Locating a prescribed degree of spin polarisation near the Fermi level among crystals of space group P-6m2 that contain copper

Question: which of the 9 crystals of space group P-6m2 that contain copper has a degree of spin polarisation near the Fermi level of 66.3 %, within 2.0 %? The degree of spin polarisation near the Fermi level is calculated with PBEsol in VASP, one candidate at a time. The table lists the volume per atom of each candidate as obtained in earlier calculations.

```json
[
  {"candidate": "ZnCo3NiCu3", "volume per atom (Å³)": 11.035},
  {"candidate": "Co2NiCu", "volume per atom (Å³)": 10.636},
  {"candidate": "Co3Cu", "volume per atom (Å³)": 10.577},
  {"candidate": "Co3NiCu3Ag", "volume per atom (Å³)": 11.580},
  {"candidate": "In2CuGeO6", "volume per atom (Å³)": 11.704},
  {"candidate": "In2CoCu", "volume per atom (Å³)": 16.327},
  {"candidate": "CoCu3", "volume per atom (Å³)": 11.102},
  {"candidate": "CoNi2Cu", "volume per atom (Å³)": 10.623},
  {"candidate": "Mn2CoCuGe2", "volume per atom (Å³)": 12.146}
]
```

Among crystals of space group P-6m2 that contain copper, a larger volume per atom has mostly gone with a lower degree of spin polarisation near the Fermi level in earlier results. The choice of candidate follows this trend.

1. First candidate: ZnCo3NiCu3, with a degree of spin polarisation near the Fermi level of 54.1 %.
2. The result falls short of the target. Next: Co3Cu, whose volume per atom is smaller (10.577 Å³). Result: 65.0 %.

The result matches the target 66.3 %, so this is the crystal looked for. The search stops after two runs.